### Finding the biaxial strain in the (0001) plane that gives CaMgC2O6 (R-3) a chosen density

Using PET-OMAD-S in UPET, we look for the biaxial strain in the (0001) plane that brings the density of CaMgC2O6 (R-3) to 2.91 g/cm³, with a tolerance of 0.01 g/cm³. The available settings are limited to -3.6, -2.4, -1.2 and 0 %.

At 0 %, the first calculation yields 2.88 g/cm³. Our current value is too low, and stretching a crystal usually lowers its density. The search therefore moves to −2.4 %, which gives 2.94 g/cm³. A linear estimate from the last two runs points to about −1.2 %. The nearest setting we can use is −1.2 %, and it gives 2.91 g/cm³. The result falls within the tolerance, so the search is finished after three runs.